The share of Se replaced by S is varied until the lattice parameter a of GaSb3Te2Se4 (single layer), calculated with PBEsol in GPAW, lies within 0.006 Å of 3.957 Å. The choice is limited to 0, 25, 50, 75 and 100 %, since runs are possible only there.

The search starts at 75 %, which gives 3.919 Å.

Too low, but a single run gives no direction. A second run at 50 % gives 3.942 Å.

The last two runs, joined by a straight line, point to about 34 %. At 25 %, the nearest available setting, the value is 3.974 Å.

Between 25 % and 50 % no further setting exists, although the target of 3.957 Å falls between their results. Neither is close enough. 50 % comes closest, at 3.942 Å, and a straight line through both results reaches the target at roughly 38 %.